Among 9 crystals of three elements, we look for a mean nearest-neighbour distance of 2.3676 Å, allowing 0.0300 Å. Candidates are calculated one after another with SevenNet-l3i5 in SevenNet.

The table below gives the known mean atomic mass of every candidate.

| candidate | mean atomic mass (u) |
|---|---|
| Pd2SiGe (Pmn2_1) | 78 |
| Al4As3N (P-43m) | 43 |
| Hf3SnS8 (I-42m) | 76 |
| Al5GaAs6 (P3m1) | 55 |
| Ti3NbC4 (P-43m) | 36 |
| Ag3NO4 (P-43n) | 50 |
| ZnHgO2 (P3m1) | 74 |
| MgZn3Se4 (Pm-3m) | 67 |
| NaClO3 (P2_13) | 21 |

Among crystals of three elements, a higher mean atomic mass has mostly gone with a larger mean nearest-neighbour distance in earlier results. We use this to pick candidates.

The first candidate is MgZn3Se4, with a mean nearest-neighbour distance of 2.7061 Å. To bring the value down, the search moves to a lower mean atomic mass and takes Ag3NO4 (50 u), which gives 1.7788 Å. By a linear estimate the target lies at a mean atomic mass of about 61 u. Al5GaAs6 (55 u) is the nearest candidate left and gives 2.4793 Å. No crystal matching the target of 2.3676 Å was found. Following the search rule, the results point to a mean atomic mass between 50 u and 55 u, yet no untried candidate lies in that interval. The closest result was for Al5GaAs6, at 2.4793 Å.